### Finding a crystal with a target band gap among crystals of 5 elements

Among 13 crystals of 5 elements, which has a band gap of 4.26 eV, within 0.20 eV? To find out, we calculated the band gap of one candidate at a time with HSE06@PBE in GPAW. The crystal structures used here had been relaxed beforehand with PBE.

For all candidates, the mean atomic mass is already known. The values are given in the following table.

| candidate | structure | mean atomic mass (u) |
|---|---|---|
| BaCSNCl | P2_1/m | 46 |
| RbSrLaWO6 | F-43m | 59 |
| Zn2AlGaIn2O8 | C2/m | 42 |
| AlGaIn8As4P6 | P1 | 75 |
| Al2Ga2InAs4P | Cm | 64 |
| Al2In2SbAs2P | Pm | 73 |
| Al4GaInB2P8 | Pm | 35 |
| TaNbAl2N4O2 | P1 | 42 |
| HfAg4SnPb2Se8 | C2 | 111 |
| BaCaYBiO6 | F-43m | 57 |
| Lu2TaNbSi4O16 | P-4m2 | 41 |
| KNaPt4Se3S3 | Cm | 98 |
| BaSrZrHfO6 | P4/mmm | 59 |

Among crystals of 5 elements, a higher mean atomic mass mostly goes with a smaller band gap, according to earlier results. This guides which candidate to try next.

The first candidate is KNaPt4Se3S3, whose band gap comes out as 1.74 eV.

The result falls short of the target, which points to a crystal with a lower mean atomic mass. For RbSrLaWO6, with 59 u, the value is 4.26 eV.

With this result, the crystal is identified after two runs.